### Finding the pressure that gives Co2PI (P-6m2) a wanted density

Question: at what pressure is the density of Co2PI (P-6m2) equal to 7.461 g/cm³, within 0.040 g/cm³? Method: PBE calculations with SIESTA. Keep in mind that runs can be done at 0, 5, 10 and 15 GPa and nowhere in between.

The first run, at 10 GPa, gives 7.708 g/cm³. Because pressure raises the density, a value that is too high points to 5 GPa. That run gives 7.449 g/cm³. 7.449 g/cm³ at 5 GPa meets the target. In total we needed two runs.